The task is to find the biaxial strain in the (0001) plane at which the density of BaSb2O6 (P-31m) reaches 5.50 g/cm³, within 0.01 g/cm³. Calculations with PBEsol in Quantum ESPRESSO answer this. Calculations are available only at -0.8, 0, +0.8 and +1.6 %.

The starting point is 0 %. There the value is 5.54 g/cm³.
A result that is too high calls for a change of setting. The change is chosen because stretching a crystal usually lowers its density. +1.6 % is taken next. It yields 5.45 g/cm³.
The straight line through the last two points gives +0.71 %. The nearest possible setting is +0.8 %. There the value is 5.49 g/cm³.
This value is close enough to the target. The search is complete.